# Finding the strain along [010] under uniaxial stress at which Nb2C (Pnma) reaches a target volume per atom

To find the strain along [010] under uniaxial stress that brings the volume per atom of Nb2C (Pnma) to 14.00 Å³ (tolerance 0.01 Å³), we ran a series of MACE-MPA-0 calculations in MACE 0.3.16. Only the settings -1.6, -0.8, 0, +0.8 and +1.6 % are accessible in the present set of runs.

Starting from -0.8 %, we obtain 13.97 Å³. At this stage the result was too low. It is known that stretching a crystal usually gives it more volume, so +0.8 % was chosen next, giving 14.04 Å³. The linear estimate from the last two runs is about -0.11 %. Choosing the nearest setting, 0 %, gives 14.00 Å³. Since this result is within the tolerance, no further runs were needed. In total, the search took three runs.